Among 9 crystals that contain indium, we look for one with a band gap of 1.165 eV within 0.070 eV, calculating the band gap with r2SCAN in VASP 6.6.1 for one candidate at a time. The calculations start from crystal structures relaxed with PBEsol.

The table below lists the known mean atomic mass of every candidate.

```
candidate           mean atomic mass (u)
In3Ni6CuAu2 (Pmm2)                    96
Al2InAuP4 (Pmm2)                      61
In2S3 (R-3c)                          65
Sc2InBN4 (R-3m)                       34
YSc2InN4 (R3m)                        44
In5Ag3Au2Bi2 (Cm)                    142
YInPd2 (Heusler)                     104
AlGa4InAs6 (Cm)                       73
AlInAsP (P3m1)                        62
```

Earlier results for crystals that contain indium show that those with a higher mean atomic mass mostly have a smaller band gap. This guides the choice of candidates.

1. The search starts at AlInAsP, whose band gap is 1.742 eV.
2. The result is too high. A higher mean atomic mass points to In3Ni6CuAu2, with 96 u, and the calculation gives 0.000 eV.
3. A linear estimate from the last two results places the target near a mean atomic mass of 73 u. The nearest remaining candidate is AlGa4InAs6 (73 u), which yields 1.018 eV.
4. A straight line through the last two results puts the target at a mean atomic mass of about 70 u. Of the remaining candidates, In2S3 comes closest, with 65 u, and gives 1.123 eV.

With this value within the tolerance, the search has found its crystal after four runs.